Using PBEsol in the unnamed plane-wave code, we calculate the band gap of one candidate after another from 13 crystals that contain antimony until one comes within 0.060 eV of 2.343 eV. The following table shows the formation energy of the candidates, as found in earlier calculations.

```
candidate   structure  formation energy (eV/atom)
GaB2Sb3          P3m1                        0.35
TaSbO4          I-4m2                       −2.11
Al4SbAs2P          Cm                       −0.36
PbSb2O6            R3                       −1.19
Cu3SbSe4        I-42m                       −0.15
Ga4Sb2AsP          Cm                       −0.18
SnSb2Te2S2       R-3m                       −0.13
AgSb             P3m1                        0.15
NaSbTe2          R-3m                       −0.44
Sr2MgSb2       Cmc2_1                       −0.94
LaSbO4         Cmc2_1                       −2.39
Li2NbSbO6        P4/m                       −2.05
Ga4SbAs3         Amm2                       −0.23
```

Within crystals that contain antimony, earlier calculations suggest that a higher formation energy usually comes with a smaller band gap. That tendency guides which candidate is tried next.

Starting with Cu3SbSe4, we obtain a band gap of 0.000 eV.

That is too low, so the next candidate is a crystal with a lower formation energy: LaSbO4, whose formation energy is −2.39 eV/atom. It gives 2.314 eV.

This is the crystal that was sought, so the search stops after two runs.